### Finding the pressure that gives CO2 (rutile) a chosen volume per atom

Problem: find the pressure for which the calculated volume per atom of CO2 (rutile) lies within 0.10 Å³ of 10.82 Å³. Method: rVV10, in VASP. Only the following settings are available for runs: 0, 2, 4 and 6 GPa.

At 0 GPa, the starting point, the result is 13.63 Å³. Here pressure lowers the volume per atom. With the value so far too high, that places the next run at 2 GPa, and the result there is 12.13 Å³. If the value changes linearly, the target lies at about 3.7 GPa. So we take 4 GPa, the nearest setting, and find 11.33 Å³. From a straight line through the last two points we estimate 5.3 GPa. The closest setting available is 6 GPa, giving 10.78 Å³. We have reached the target of 10.82 Å³ within the tolerance, which ends the search.